Here the question is which of 15 crystals of space group P3m1 reaches a minimum direct gap of 2.76 eV, within 0.09 eV. We answer it by calculating one candidate after another with PBE0@PBE in GPAW 26.7.0. The crystal structures rest on a relaxation with PBEsol, carried out before the present calculations.

The following table gives the known mean atomic mass of all candidates.

| candidate | mean atomic mass (u) |
|---|---|
| Ga3AsP2 | 58 |
| Zn5PbS6 | 61 |
| SrAlSiH | 36 |
| MgCdTeSe | 86 |
| Ga2AsP | 61 |
| ZnSiN2 | 30 |
| MgGeN2 | 31 |
| SrGaGeH | 58 |
| Cd2TeSe | 108 |
| B3AsP2 | 28 |
| CaZnO2 | 34 |
| Al3AsP2 | 36 |
| AlBP2 | 25 |
| MgZn5Se6 | 69 |
| Zn2TeS | 73 |

The choice follows a trend from earlier results for crystals of space group P3m1: those with a higher mean atomic mass mostly have a smaller minimum direct gap.

A calculation for ZnSiN2, the first candidate, yields 2.93 eV.

Too high, so we pick a crystal with a higher mean atomic mass. The choice is CaZnO2, at 34 u, which gives 4.80 eV.

Against expectation, CaZnO2 lands further from the target. The mean atomic mass alone does not govern the result, so we keep searching. Since the value is too high, the search moves to MgCdTeSe, whose mean atomic mass is higher at 86 u. Its result is 2.34 eV.

From the last two results, a linear estimate places the target at a mean atomic mass of about 77 u. We choose Zn2TeS, whose mean atomic mass of 73 u is nearest, and obtain 1.84 eV.

The result for Zn2TeS moves away from the target, against the rule of thumb, so the mean atomic mass is not all that matters. The search goes on. Since the value is too low, the search moves to Ga3AsP2, whose mean atomic mass is lower at 58 u. Its result is 2.81 eV.

This crystal is the one the search looks for, so the search ends.